# Finding the biaxial strain in the (11-20) plane that gives Co2RuSi6 (P-3m1) the right volume per atom

Calculations with r2SCAN in the unnamed plane-wave code are used to track down the biaxial strain in the (11-20) plane at which the volume per atom of Co2RuSi6 (P-3m1) comes to 13.14 Å³, allowing a margin of 0.02 Å³. Because runs can only be performed at -1, 0, +1 and +2 %, the question comes down to choosing among these settings.

At 0 %, the opening run comes out at 13.25 Å³.

It is known that stretching a crystal usually gives it more volume. Since the value found so far is too high, the search shifts accordingly to -1 %, where the result is 13.13 Å³.

That falls inside the tolerance, which brings the search to a close.